How the pressure was adjusted to set the volume per atom of BaS (rock salt)

In this example we wanted to know at which pressure the volume per atom of BaS (rock salt) reached 30.9 Å³, within 0.2 Å³. We answered this with PET-OMAD-S calculations in UPET 0.3.1. We restricted ourselves to 0, 1.5, 3 and 6 GPa, because no calculations could be carried out at any other setting.

As a starting point we chose 0 GPa. The result was 31.9 Å³. We were too high at this stage. Since pressure lowers the volume per atom, we moved to 3 GPa, on the side that should correct this. That run gave 30.1 Å³. From the last two points, a straight line gave about 1.7 GPa for the target. The nearest available setting was 1.5 GPa. It gave 30.9 Å³. The value lay within the tolerance, and the search was complete after three runs.

Here are all of the runs from this walkthrough, listed in the order they were made.

| pressure (GPa) | volume per atom (Å³) |
|---|---|
| 0 | 31.9 |
| 3 | 30.1 |
| 1.5 | 30.9 |